My aim was a crystal with a band gap of 1.04 eV, within 0.06 eV, chosen from 10 crystals that contain gallium. I calculated each candidate's band gap in turn with evGW@r2SCAN in VASP. The structures themselves come from an earlier relaxation with HSE06.

Each candidate's mean atomic mass was available before the search:

| candidate | structure | mean atomic mass (u) |
|---|---|---|
| ScAlGa4In2As8 | Pm | 73.74 |
| Sc3AlGa4As8 | Pm | 65.01 |
| Ga4SbAs3 | P6_3mc | 78.18 |
| GaP | zinc blende | 50.35 |
| Ga4SbP3 | P-43m | 61.70 |
| Al3GaP4 | Amm2 | 34.32 |
| GaInAsP | Pmm2 | 72.61 |
| GaAuS2 | I-42d | 82.70 |
| GaCuTe2 | I-42d | 97.12 |
| AlGa4In3As8 | Pm | 78.11 |

In earlier results for crystals that contain gallium, a higher mean atomic mass is mostly paired with a smaller band gap. I used that pattern to decide which candidate to try.

First up is Al3GaP4, with a band gap of 2.53 eV. The value is too high, so the next candidate has a higher mean atomic mass: AlGa4In3As8, at 78.11 u, giving 0.78 eV. A straight line through the last two results puts the target at a mean atomic mass of about 71.60 u. Of the remaining candidates, GaInAsP comes nearest (72.61 u), and it gives 1.23 eV. Fitting a straight line to the last two results suggests a mean atomic mass of about 74.93 u. The nearest remaining candidate, ScAlGa4In2As8 with 73.74 u, gives 1.04 eV. That meets the target of 1.04 eV, so this crystal is the one.